Among 12 crystals of space group Cmcm, a crystal with a density of 3.0 g/cm³, within 0.2 g/cm³, was sought. The density was calculated for one candidate at a time with PBE in Quantum ESPRESSO 7.5.

Each candidate is listed below with its mean atomic mass, which was available before the search.

```
candidate   mean atomic mass (u)
MgMn2O4                     28.3
CsAgCl2                     77.9
Al2Cu                       39.2
NaBF4                       18.3
K2AgBi                      98.8
La3ReO8                     60.9
CuBF4                       25.1
CaIrO3                      56.1
FeNi2                       57.7
LiBF4                       15.6
TiFe2O5                     29.9
LiHf2CuSe5                  91.4
```

For crystals of space group Cmcm, earlier results indicate that the density tends to be higher when the mean atomic mass is higher. This was used to select the next candidate.

First, MgMn2O4 was calculated. The result is 4.8 g/cm³.

The result is too high. The next candidate, LiBF4, has a lower mean atomic mass (15.6 u) and gives 2.2 g/cm³.

The linear estimate from the last two results is a mean atomic mass of about 19.5 u. The closest remaining candidate is NaBF4, with 18.3 u, and it yields 2.4 g/cm³.

To raise the result, a candidate with a higher mean atomic mass was selected: CuBF4, with 25.1 u. It gives 2.9 g/cm³.

The result matches the target of 3.0 g/cm³ within the tolerance, so this is the crystal sought.